The question here is at which biaxial strain in the (010) plane the volume per atom of PdPtSiSn (Pmc2_1) reaches 17.837 Å³, within 0.010 Å³. Calculations with PET-OMat-S in UPET 0.3.1 answer it. One thing to be aware of is that the setting cannot be varied freely. Runs are possible at -1.5, -1, -0.5 and 0 % and at no other values.

A first run at 0 % gives 17.943 Å³. The current result is too high, and stretching a crystal usually gives it more volume. Putting those two together, the next setting to try was -0.5 %. It gave 17.872 Å³. Moving in the same direction was correct but did not go far enough. At -1 %, further along, the value is 17.807 Å³. The search ends without a match. The target of 17.837 Å³ falls between the results for the neighbouring settings -1 % and -0.5 %, and both miss it by more than the tolerance. -1 % comes closest, with 17.807 Å³. Interpolating linearly, the target would be reached at roughly -0.77 %.